### Search for the biaxial strain in the (111) plane that gives ZrNbF6 (Fm-3m) the wanted strain normal to the plane

At which biaxial strain in the (111) plane does the strain normal to the plane of ZrNbF6 (Fm-3m) reach -1.87 %, within 0.20 %? This was determined with PBE calculations in VASP 6.6.1. At -1, -0.5, +0.5 and +1 %, and at no other setting, runs could be performed.

The first run, at -0.5 %, gives 0.93 %. The value obtained so far is too high. Since a crystal that is stretched in a plane usually gets thinner across it, the next run uses +0.5 %, which gives -0.91 %.

From a straight line through the two most recent results, the target should be met at roughly +1.02 %. At +1 %, the nearest available setting, the result is -1.87 %. Since this is within the tolerance, no further runs are needed, and the search is complete after three runs.